Which of the films with (110) faces has the wanted electron affinity

Goal: among 12 films with (110) faces, find one whose electron affinity is 5.05 eV within 0.20 eV. Method: PBE calculations in ABINIT, one candidate after another.

Each candidate's band gap is known from earlier calculations. The values are:

| candidate | crystal structure | film | band gap (eV) |
|---|---|---|---|
| InN(110) | zinc blende | 7.1 Å | 0.61 |
| Na2Te(110) | – | 8 Å, Na at the surface | 1.85 |
| Ba2Te3(110) | I4_1md | 7.0 Å | 0.72 |
| KI(110) | CsCl type | 15.4 Å | 3.03 |
| MgO(110) | rock salt | 7.5 Å | 1.89 |
| TiSnS4(110) | Imma | 10.2 Å | 0.84 |
| NaLiSi4N6(110) | – | 9 Å, Na at the surface | 3.07 |
| SnS2(110) | I-42d | 6.5 Å | 1.60 |
| K4Na2Te3(110) | – | 8 Å, K at the surface | 1.77 |
| LiH(110) | rock salt | 8.5 Å | 3.22 |
| ZrSiO4(110) | F-43m | 8.8 Å | 0.91 |
| CdO(110) | zinc blende | 5.5 Å | 0.82 |

Among films with (110) faces, a larger band gap mostly goes with a smaller electron affinity, as earlier results show. We use this to choose among the candidates.

Candidate 1 is TiSnS4(110), with a calculated electron affinity of 5.44 eV. The value exceeds the target, so a crystal with a larger band gap comes next. For ZrSiO4(110), with 0.91 eV, the result is 4.97 eV. This result is within the tolerance, so this is the crystal being sought.